At which biaxial strain in the (001) plane does the volume per atom of SiGeO4 (Cc) reach 15.04 Å³, within 0.03 Å³? We answer this with calculations using PET-MAD-S 1.6 in UPET 0.3.1. Settings in between cannot be run. The allowed settings are -2.4, -1.6, -0.8 and 0 %.

The first run is at 0 %. It gives 15.46 Å³. The last result was too high. The next step follows from the fact that stretching a crystal usually gives it more volume. We therefore try -1.6 %. The run gives 15.03 Å³.

This result matches 15.04 Å³ within the tolerance. So the search is complete. To hit exactly 15.04 Å³, the setting would be about -1.563 %. This follows from interpolation between the runs.